What biaxial strain in the (0001) plane brings HfTiSi2C4 (P3m1) to the wanted minimum direct gap

We look for the biaxial strain in the (0001) plane that brings the minimum direct gap of HfTiSi2C4 (P3m1) to 1.37 eV, allowing a deviation of 0.01 eV. Each run uses r2SCAN in Quantum ESPRESSO. The crystal structures were relaxed beforehand with PBE. Only the settings -3, -1.5, 0, +1.5 and +3 % are available for the runs, so the answer has to be one of these.

The first run, at 0 %, gives 1.31 eV.

Since the result is too low and one point alone does not give a direction, a second run follows at -1.5 %. The result is 1.25 eV.

From a straight line through the two latest points, the target should be near +1.5 %. At +1.5 %, the nearest possible setting, we get 1.37 eV.

That result is close enough to 1.37 eV, and the search stops after three runs.